Using the unnamed code at the HSE06 level, I search 11 crystals that contain nitrogen for a Debye temperature of 614 K, with a tolerance of 20 K, calculating one candidate at a time.

Below, the candidates are listed with their mean atomic mass, which is already known.

| candidate | structure | mean atomic mass (u) |
|---|---|---|
| Si2GeSn3N8 | Cm | 42.6 |
| Sc4AlInN6 | Cmmm | 33.8 |
| SiGe2Sn3N8 | Cm | 45.8 |
| Ti4C3N | Pm-3m | 30.2 |
| Sc2AlN3 | I4/mmm | 26.5 |
| TaN | rock salt | 97.5 |
| Y3InN | Pm-3m | 79.1 |
| Sc2InN3 | I4/mmm | 41.1 |
| Si3Sn3N8 | Imm2 | 39.5 |
| HfN | rock salt | 96.2 |
| Ge3Sn3N8 | Imm2 | 49.0 |

Among crystals that contain nitrogen, a higher mean atomic mass has mostly gone with a lower Debye temperature in earlier results, and I rely on this to choose among the candidates.

A first calculation for HfN yields 516 K. The result falls short of the target. I therefore choose Ge3Sn3N8, whose mean atomic mass is lower at 49.0 u, and obtain 627 K. This crystal is the one sought, as its value is close enough to 614 K to meet the tolerance.